We searched for the strain along [111] under uniaxial stress that brings the volume per atom of Sn (diamond) to 34.97 Å³ within 0.04 Å³, using PBEsol in GPAW 26.7.0. We can run at -1.5, 0, +1.5 and +3 % and at no other setting.

Starting at 0 %, we obtain 34.69 Å³. With the value too low and given that stretching a crystal usually gives it more volume, the search continues at +3 %: 35.24 Å³. A straight line through the last two runs reaches the target near +1.5 %. The nearest available setting, +1.5 %, gives 34.95 Å³. The target, 34.97 Å³, is met within tolerance, and the search ends.